Using HSE06 in VASP, we look for the thickness of a film with (11-20) faces that brings the minimum direct gap of MgS2 (R-3m) to 3.05 eV, within 0.04 eV. For the structure relaxation, PBEsol was used, which is not the method behind the values shown here. Keep in mind that the settings are fixed in advance. Only 3.9, 5.9, 7.9 and 9.8 Å can be used.

A first calculation at 7.9 Å yields 2.40 eV.
That is too low. To find out which way to move, a second run at 3.9 Å is needed. It gives 3.07 eV.
With 3.07 eV at 3.9 Å, the target is reached, and the search is complete.